# Target Grüneisen parameter for AlIr (CsCl type): search over the share of Ir replaced by Rh

At which share of Ir replaced by Rh does the Grüneisen parameter of AlIr (CsCl type) reach 2.01, within 0.01? We answer this with PBEsol calculations in VASP. Calculations can be done at 0, 25, 50, 75 and 100 % only.

The search begins at 75 %, which gives 1.97.

This is too low. One run does not show which way to go, so a second run is made at 25 %. It gives 2.05.

A straight line through the last two runs reaches the target at about 50 %. The nearest available setting is 50 %. It gives 2.01.

This value is within the tolerance of the target. The search took three runs in total.